The aim of this search is to find the pressure at which the volume per atom of Mg2SiO4 (I4/mmm) reaches 9.145 Å³, within 0.020 Å³. The question is answered with PBE calculations in Quantum ESPRESSO 7.5. Runs can be carried out only at 0, 2.5, 5 and 10 GPa, so the answer has to be found among these settings.

At 0 GPa, the first run gives a value of 9.397 Å³. So far the value is too high. Since pressure lowers the volume per atom, the next setting should lie on the side that corrects this, and 5 GPa was chosen. It gave 9.155 Å³. This is within the tolerance, and the search ends here after two runs.